**Selecting from crystals that contain sulfur by formation energy**

Our task is to find, among 12 crystals that contain sulfur, a crystal with a formation energy of -0.1948 eV/atom, within 0.0300 eV/atom. Each candidate is calculated in turn with optB86b-vdW, using VASP. The mean atomic mass of each candidate is known beforehand and is listed below.

\begin{tabular}{lr}
\hline
candidate & mean atomic mass (u) \\
\hline
InS (NiAs type) & 73.4 \\
Al4TeSeS2 (P3m1) & 47.3 \\
Ga4Te2SeS (P3m1) & 80.6 \\
Mg5Se3S2 (I-4m2) & 42.3 \\
InTl3S4 (I422) & 107.0 \\
Cd5Se3S2 (I-4m2) & 86.3 \\
Hg5Se3S2 (I-4m2) & 130.4 \\
InTlS2 (I222) & 95.8 \\
ZrTiSn2S8 (C2/m) & 52.7 \\
TaVS5 (P2\_1/m) & 56.0 \\
In3TlS4 (I-42m) & 84.6 \\
HgS (wurtzite) & 116.3 \\
\hline
\end{tabular}

Since earlier results for crystals that contain sulfur mostly pair a higher mean atomic mass with a higher formation energy, we can use the mean atomic mass to steer the search among these candidates.

For the first candidate, Cd5Se3S2, the formation energy comes to -0.6077 eV/atom.

As the last result is too low, we pick Hg5Se3S2, whose mean atomic mass of 130.4 u is higher, and find -0.1460 eV/atom.

A straight line through the last two results puts the target at a mean atomic mass of about 125.7 u. Of the crystals left, HgS comes nearest, with 116.3 u, and it gives -0.1819 eV/atom.

That falls within the tolerance, so the search ends here with this crystal after three runs.